The task is to find, among 13 crystals of space group P-43m, a crystal whose density is 5.358 g/cm³, with a tolerance of 0.100 g/cm³. Each candidate is calculated in turn using WC in Quantum ESPRESSO 7.5.

The candidates, with their known mean atomic mass, are listed in the following table.

| candidate | mean atomic mass (u) |
|---|---|
| Ga3InAs4 | 78.0 |
| SiGe4Sn3 | 84.3 |
| Ga3InSb4 | 101.4 |
| Na2Zn3Te4 | 83.6 |
| Ga3InN4 | 47.5 |
| SiGeC4N8 | 18.6 |
| MgZn3Se4 | 67.0 |
| Hg3PbTe4 | 164.9 |
| Ga3InP4 | 56.0 |
| Na2Cd3Te4 | 99.3 |
| AlIn3P4 | 61.9 |
| Mg3ZnSe4 | 56.8 |
| GaAl3N4 | 25.8 |

Within crystals of space group P-43m, earlier calculations suggest that a higher mean atomic mass usually comes with a higher density. That tendency guides which candidate is tried next.

1. The search begins with AlIn3P4, for which the calculation gives 4.278 g/cm³.
2. As the result lies below the target, the next choice is SiGe4Sn3, with a higher mean atomic mass of 84.3 u. It gives 5.304 g/cm³.

That matches the target, 5.358 g/cm³, and the search ends here.